The aim is to find which of 9 crystals that contain calcium has a shear modulus of 67.2 GPa, to within 2.0 GPa. The shear modulus is calculated for one candidate at a time with PBEsol in VASP. Earlier calculations give the following values of mean nearest-neighbour distance for the candidates.

\begin{tabular}{lrr}
\hline
candidate & structure & mean nearest-neighbour distance (Å) \\
\hline
Ca2BrCl3 & Pm & 2.745 \\
CaMgSi2O6 & R-3 & 1.856 \\
CaCu2Si2 & I4/mmm & 2.510 \\
Ca6As3Br2Cl & P31m & 2.850 \\
CaMg2SbAs & P-3m1 & 2.813 \\
Ca2LiTl & Heusler & 3.296 \\
CaCdAu2 & Heusler & 2.978 \\
CaCo2Ge2 & I4/mmm & 2.459 \\
CaSi2 & I4\_1/amd & 2.548 \\
\hline
\end{tabular}

Among crystals that contain calcium, a larger mean nearest-neighbour distance has mostly gone with a lower shear modulus in earlier results. This trend is used to choose which candidate to try. The first candidate is CaMg2SbAs, whose shear modulus comes out at 31.4 GPa. Since the result is below the target, CaCo2Ge2 is chosen next for its smaller mean nearest-neighbour distance of 2.459 Å. Its result is 67.1 GPa. This crystal is therefore the one being looked for.